Here is the question. At which share of S replaced by Te does the lattice parameter b of Sn2SeS3 (single layer) reach 13.85 Å, within 0.05 Å? We answer it with PET-OMAD-S calculations in UPET. The catch is that runs exist for 0, 16.7, 50, 83.3 and 100 % and for nothing in between.

The search begins at 16.7 %, which gives 13.00 Å. The result is too low. We need a second point to see the trend. At 83.3 % we get 13.64 Å.

Right direction, too small a step. We push on to 100 %. The result is 13.82 Å. This is close enough to 13.85 Å. We are done, after three runs.